The question was at which biaxial strain in the (10-10) plane the strain normal to the plane of ZrBeSi (P6_3/mmc) would be -0.7 %, with a tolerance of 0.1 %. It was answered by runs with WC in GPAW. Calculations could be carried out only at -1.5, -0.75, +0.75 and +1.5 %.

The run at +0.75 % came first and gave -0.4 %. The value so far was too high. Since a crystal that is stretched in a plane usually gets thinner across it, the next run used +1.5 %, which gave -0.7 %. The result lay within the tolerance around the target of -0.7 %, so no further run was made.